Task: find the biaxial strain in the (111) plane at which the density of FeNi6Pt (Fm-3m) reaches 10.48 g/cm³, within 0.03 g/cm³. Each run calculates the density with MACE-MPA-0 in MACE 0.3.16. Only the settings -2, -1, 0, +1 and +2 % are available for runs.

Run 1 at −1 %: 10.78 g/cm³. The value is too high, and stretching a crystal usually lowers its density. The next setting is therefore 0 %, with a result of 10.63 g/cm³. A straight line through the last two runs reaches the target at about +1.0 %. The nearest available setting, +1 %, gives 10.49 g/cm³. With this result inside the tolerance, the search for 10.48 g/cm³ is complete.